We want the volume per atom of AlAgS2 (I-42d) at 13.4 Å³, within 0.4 Å³, and need the share of S replaced by O that gets us there. Method: MACE-MPA-0, program: MACE. The available settings are limited to 0, 25, 75 and 100 %, and the answer must be sought among these.

First run at 25 %: 21.0 Å³. Too high so far. To see which direction helps, a second run at 100 %: 13.2 Å³. That meets the target: 100 % gives 13.2 Å³, after two runs. For the record, interpolation between runs puts exactly 13.4 Å³ at about 98.1 %.